### Tuning the density of ScBN2 (Cm) by varying the biaxial strain in the (001) plane

The task is to find the biaxial strain in the (001) plane at which ScBN2 (Cm) has a density of 3.51 g/cm³, within 0.01 g/cm³. For this, calculations are made with PBE in VASP 6.6.1. It should be kept in mind that runs are possible at -2, -1, 0, +1 and +2 % and at no other settings.

A value of 3.55 g/cm³ is found in the first run, which is made at 0 %.

The result obtained so far is too high. This can be corrected by using the fact that stretching a crystal usually lowers its density. On that basis +1 % is chosen, giving 3.51 g/cm³. The result is close enough to the target, 3.51 g/cm³, and no further runs are needed. In total, two runs were made.